We look for the biaxial strain in the (001) plane that brings the minimum direct gap of Ba2YInSe5 (Cmc2_1) to 0.83 eV, within 0.01 eV, using PBEsol calculations in VASP. Runs are possible only at the following settings: 0, +1.5, +3 and +4.5 %.

A first run at 0 % yields 1.07 eV. The value from the first run, taken at an end of the range, is too high. This leaves the settings on one side only, and +1.5 % comes next, giving 1.02 eV. The step helped but did not reach the target. A run further on, at +4.5 %, yields 0.83 eV. This lies within the tolerance of the target, so no further run is needed. Total: three runs.